The task is to find, among 9 crystals that contain zinc, a crystal whose formation energy is -1.328 eV/atom to within 0.040 eV/atom. Each candidate is calculated in turn with r2SCAN, using VASP. For every candidate the mean nearest-neighbour distance is known from earlier calculations, and the table below summarises these values.

```
candidate   structure  mean nearest-neighbour distance (Å)
ZrZnAl2N4          Pm                                 1.92
Zn3CdO4            Cm                                 2.00
ZnAl6Hg        P4/mmm                                 2.81
MgZn2Se3         P3m1                                 2.47
ZnCu2PbS4         I-4                                 2.33
ZnAg2SiTe4        I-4                                 2.62
Zn5Te3Se2         R3m                                 2.53
ZnGa3N4         P-43m                                 1.95
ZnCdW2Se8          P2                                 2.50
```

We can guide the search with a trend seen in earlier results for crystals that contain zinc: where the mean nearest-neighbour distance is larger, the formation energy is mostly higher as well.

The first candidate is ZnCu2PbS4, and the calculation gives -0.483 eV/atom.

Too high. A crystal with a smaller mean nearest-neighbour distance should bring us closer, so we try ZrZnAl2N4 with 1.92 Å, which gives -1.302 eV/atom.

At -1.302 eV/atom, the result for ZrZnAl2N4 meets the target of -1.328 eV/atom, and the search is complete after two runs.